I looked for a crystal with a density of states near the Fermi level of 0.46 states/eV per atom, within 0.02 states/eV per atom, among 10 crystals of space group P4/mmm that contain bismuth, working through them one at a time with LAK in VASP. The crystal structures themselves had been relaxed beforehand with PBE. Below is a table of the candidates with their mean atomic mass, known in advance.

| candidate | mean atomic mass (u) |
|---|---|
| AlFeBi2O6 | 60 |
| TaPb2BiO6 | 90 |
| BaCo2Bi2O | 115 |
| Ba2NbBiO6 | 67 |
| Ba2TaBiO6 | 76 |
| Sr2TaBiO6 | 66 |
| GaTlBi2 | 173 |
| NbPb2BiO6 | 81 |
| Sr2NbBiO6 | 57 |
| Ca2TaBiO6 | 57 |

Among crystals of space group P4/mmm that contain bismuth, a higher mean atomic mass has mostly gone with a higher density of states near the Fermi level in earlier results, which helped decide which candidate to try.

The first candidate was AlFeBi2O6, with a density of states near the Fermi level of 0.08 states/eV per atom.

That is too low, so next I took a crystal with a higher mean atomic mass: GaTlBi2, whose mean atomic mass is 173 u. It gave 0.46 states/eV per atom.

That makes this crystal the one being looked for, and the search stops here.